Problem: find the share of Se replaced by S for which the lattice parameter b of WMoSe4 (single layer) equals 5.58 Å within a tolerance of 0.01 Å. Calculations use MACE-MPA-0 in MACE 0.3.16. Consider only 0, 37.5, 62.5, 75 and 100 %, since runs at any other setting are not possible here.

At 62.5 %, the calculation yields 5.62 Å. The result exceeds the target. With only one run the direction is unknown, so we calculate at 75 % as well and obtain 5.59 Å. The tolerance is satisfied, and the search is complete.